## Searching crystals that contain molybdenum for a given formation energy

Aim: among 12 crystals that contain molybdenum, find one with a formation energy of -0.8267 eV/atom, within 0.0600 eV/atom. Candidates are calculated one by one with LDA in SIESTA 5.4.2. From earlier calculations, the candidates have the following values of mean nearest-neighbour distance.

| candidate | structure | mean nearest-neighbour distance (Å) |
|---|---|---|
| ZrTa2Nb2MoN6 | P-6 | 2.06 |
| MoTe2 | P2_1/m | 2.73 |
| MoC2 | P6_222 | 2.12 |
| NbMoTeSe3 | P3m1 | 2.59 |
| WMo3TeS7 | Pm | 2.42 |
| Mo4TeSe4S3 | Pm | 2.46 |
| TaW2Mo | P4/mmm | 2.73 |
| HfMoS4 | P-6m2 | 2.45 |
| Al2CoMo | P4/mmm | 2.48 |
| VW2MoS8 | Pmm2 | 2.37 |
| Mn2MoSi | Heusler | 2.47 |
| ZnCdWMoO8 | P2 | 1.88 |

Earlier results suggest a rule for crystals that contain molybdenum. Those with a larger mean nearest-neighbour distance mostly show a higher formation energy, and the next candidate is picked accordingly.

For NbMoTeSe3, the first candidate, the formation energy is -0.6710 eV/atom. Above the target, so the search moves to a smaller mean nearest-neighbour distance. Al2CoMo, with 2.48 Å, gives -0.3826 eV/atom. For Al2CoMo, the result moved away from the target rather than towards it. Mean nearest-neighbour distance is therefore not the whole story. The search continues. Since the value is too high, VW2MoS8 is chosen for its smaller mean nearest-neighbour distance of 2.37 Å. Its result is -1.1491 eV/atom. Linear estimate from the last two results: a mean nearest-neighbour distance of about 2.42 Å. The closest remaining candidate is WMo3TeS7, at 2.42 Å. It gives -0.8711 eV/atom. This is the crystal that was looked for, so the search ends here.